Finding a crystal with a given transverse speed of sound among crystals that contain magnesium

In this example we search 11 crystals that contain magnesium for a transverse speed of sound of 2.510 km/s, allowing 0.100 km/s, and we calculate the transverse speed of sound of one candidate at a time with SevenNet-l3i5 in SevenNet. The table below lists the mean atomic mass of every candidate, which is known in advance.

```json
[
  {"candidate": "MgZn3Se2S2 (R3m)", "mean atomic mass (u)": 55.3},
  {"candidate": "MgCd2Hg3O6 (Cm)", "mean atomic mass (u)": 78.9},
  {"candidate": "Mg3ZnSe4 (P4/mmm)", "mean atomic mass (u)": 56.8},
  {"candidate": "Mg4ZnO5 (R-3m)", "mean atomic mass (u)": 24.3},
  {"candidate": "MgScCu2 (Heusler)", "mean atomic mass (u)": 49.1},
  {"candidate": "MgZn5O6 (P31m)", "mean atomic mass (u)": 37.3},
  {"candidate": "Mg3PbTe2Se2 (Pm)", "mean atomic mass (u)": 86.7},
  {"candidate": "MgTiO3 (cubic perovskite)", "mean atomic mass (u)": 24.0},
  {"candidate": "Ca2MgCd2HgO6 (Cm)", "mean atomic mass (u)": 52.2},
  {"candidate": "LaLuMgGe2 (Cmmm)", "mean atomic mass (u)": 96.7},
  {"candidate": "Mg5Te4S (R3m)", "mean atomic mass (u)": 66.4}
]
```

For crystals that contain magnesium, earlier results suggest that the mean atomic mass and the transverse speed of sound tend to move in opposite directions: a higher mean atomic mass mostly comes with a lower transverse speed of sound. This helps us choose among the candidates.

The first candidate is MgCd2Hg3O6, and the calculation gives a transverse speed of sound of 1.360 km/s. Since the value is too low, the search turns to a lower mean atomic mass, choosing MgZn3Se2S2 (55.3 u). It gives 2.291 km/s. If we draw a straight line through the last two results, the target falls at a mean atomic mass of roughly 49.7 u. The closest remaining candidate is MgScCu2, at 49.1 u, which yields 2.489 km/s. The result lies close enough to the target of 2.510 km/s, and this crystal is therefore the one sought.